We want a crystal with a minimum direct gap of 2.47 eV, to within 0.06 eV, from a list of 8 crystals of space group R3 that contain nitrogen. The calculations, with PBE in ABINIT, go one candidate at a time.

Previous calculations have established the formation energy of every candidate. These values are collected in the following table.

```
candidate  formation energy (eV/atom)
Si3Ge3N8                        -0.47
ScAl5N6                         -1.41
Al5InN6                         -1.12
Zr3Si3N8                        -1.09
Hf3Si3N8                        -1.13
Zr3Ge3N8                        -0.60
Al5GaN6                         -1.25
Zr3Sn3N8                        -0.49
```

Earlier results for crystals of space group R3 that contain nitrogen show that those with a higher formation energy mostly have a smaller minimum direct gap. This trend guides the choice among the candidates.

For Al5GaN6, tried first, the minimum direct gap is 3.60 eV.

Too high, so we move to a higher formation energy. The choice is Zr3Ge3N8, whose formation energy is -0.60 eV/atom, and its result is 2.18 eV.

Since the value falls short, the search moves to Zr3Si3N8, whose formation energy of -1.09 eV/atom is lower. It gives 2.45 eV.

With this, the target of 2.47 eV is met within the tolerance, and the search among the crystals is over.